The task in this entry is to find the biaxial strain in the (001) plane at which the strain normal to the plane of SiGe3 (Cm) comes to 1.878 %, with a tolerance of 0.200 %. I use PBEsol in GPAW 26.7.0. Only the settings -3, -1.5, +1.5 and +3 % are open to calculation.

Beginning with +3 %, I get -1.845 %. Because a crystal that is stretched in a plane usually gets thinner across it, a value that is too low tells me which side to search. I choose -1.5 % and obtain 0.968 %.

The linear estimate through the last two points is -3.0 %. Taking the nearest available setting, -3 %, I obtain 1.998 %. The result falls inside the tolerance, and I stop the search at this point.